The question is which of the 14 films that contain silicon reaches a work function of 3.963 eV within 0.030 eV. Each candidate gets its own calculation with PBE in GPAW. Earlier calculations provide the mean nearest-neighbour distance of every candidate. The table shows them.

```
candidate        crystal structure                     film  mean nearest-neighbour distance (Å)
VSi2(0001)                  P6_422                    4.2 Å                                2.455
GeSiC2(11-20)                  R3m                    7.9 Å                                1.712
ZrTiSi4(110)                  F222                    8.6 Å                                2.546
MoSiC2(11-20)               P6_3mc                    7.8 Å                                1.900
ZrTiMo2Si4(100)                  –   8 Å, Zr at the surface                                2.469
WSi2(001)                   I4/mmm                    3.9 Å                                2.537
Zr2Si3Ge(001)                 C2/m                   22.3 Å                                2.578
Ta3Si5Ge(001)                    –  13 Å, Si at the surface                                2.576
ZrSi(010)                     Pnma                    5.7 Å                                2.553
TiSi2(001)                    Cmcm                    3.6 Å                                2.457
VCo2NiSi2(100)              Pmn2_1                    5.4 Å                                2.284
LaRu2Si2(101)               I4/mmm                    3.9 Å                                2.474
WMoSi4(010)                   Cmmm                    3.9 Å                                2.514
NiPtSiGe(010)               P2_1/m                    5.4 Å                                2.327
```

Among films that contain silicon, those with a larger mean nearest-neighbour distance mostly have a smaller work function. Earlier results show this. The search uses it.

The first candidate is ZrSi(010). Its work function comes out at 3.740 eV. The result is below the target, so a crystal with a smaller mean nearest-neighbour distance comes next. This is NiPtSiGe(010), with 2.327 Å. Its result is 4.680 eV. A linear estimate from the last two results gives a mean nearest-neighbour distance of about 2.499 Å. The nearest remaining candidate is WMoSi4(010), with 2.514 Å. Its result is 4.485 eV. This is above the target. A candidate with a larger mean nearest-neighbour distance is needed, and ZrTiSi4(110) (2.546 Å) is chosen. It gives 3.968 eV. This crystal matches the target. The search ends after four runs.